Using UPET 0.3.1 with PET-OMat-S+D3(BJ), we change the strain along [100] under uniaxial stress for Ta3NbO10 (P1) until its transverse strain lies within 0.1 % of 0.8 %. You can run the calculation at -3, -1.5, +1.5 and +3 %, but at no other setting.

Starting point: −1.5 %, giving 0.4 %.

The value so far is too low. Since a crystal that is stretched in one direction usually shrinks across it, the next setting is −3 %, which gives 0.8 %. That meets the target 0.8 % within the tolerance. Search complete after two runs.